Here we search 12 crystals with the half-Heusler structure for one with a density of 5.2 g/cm³, accepting a deviation of 0.3 g/cm³. The calculations, made one candidate at a time, use PET-OMat-S in UPET.

We already know the mean atomic mass of all candidates. It is listed below.

| candidate | mean atomic mass (u) |
|---|---|
| MgZnSi | 39.3 |
| LuPdBi | 163.5 |
| NiCuPt | 105.8 |
| ZrNiSn | 89.5 |
| TmNiP | 86.2 |
| PdWSi | 106.1 |
| HfTiSi | 84.8 |
| MgZnSn | 69.5 |
| MnNiSb | 78.5 |
| VFeSb | 76.2 |
| LiMgCd | 47.9 |
| CdCuSb | 99.2 |

Among crystals with the half-Heusler structure, a higher mean atomic mass has mostly gone together with a higher density in earlier results. This helps us decide which candidate to try next. The first candidate is ZrNiSn, with a calculated density of 7.7 g/cm³. The result exceeds the target. Following the rule of thumb, we move to a lower mean atomic mass and calculate MgZnSn, whose mean atomic mass is 69.5 u. The result is 5.1 g/cm³. This meets the target: MgZnSn gives 5.1 g/cm³. The search required two runs.